We want to find the pressure at which the lattice parameter a of AuSbPBr (P3m1) comes to 3.67 Å, to within 0.01 Å, and use r2SCAN+D4 calculations in VASP for this purpose. We cannot choose the setting freely, because runs are possible only at 0, 0.5, 1 and 2 GPa.

The first run, at 0.5 GPa, gives 3.65 Å. Our current result is too low. We know from physics that pressure usually shortens the lattice parameters. This points to 0 GPa as the next setting, and the calculation gives 3.67 Å. This agrees with the target within the tolerance, which concludes the search.